Thickness of a film with (11-20) faces required for a target density of states near the Fermi level in CoPtO2 (R-3m)

The target is a density of states near the Fermi level of 0.478 states/eV per atom for CoPtO2 (R-3m), within 0.020 states/eV per atom, and the setting to be found is the thickness of a film with (11-20) faces. All runs use PBEsol in Quantum ESPRESSO. Runs are possible at 4.2, 5.6, 7 and 8.4 Å and at no other setting.

The search begins at 4.2 Å. The result is 0.889 states/eV per atom. The starting setting sat at the edge of what is available, and the value it produced is too high. That leaves only settings on one side. Running 7 Å next gives 0.530 states/eV per atom.

Going the same way, further than before, the run at 8.4 Å gives 0.485 states/eV per atom. With this result inside the tolerance, the search for 0.478 states/eV per atom is complete after three runs.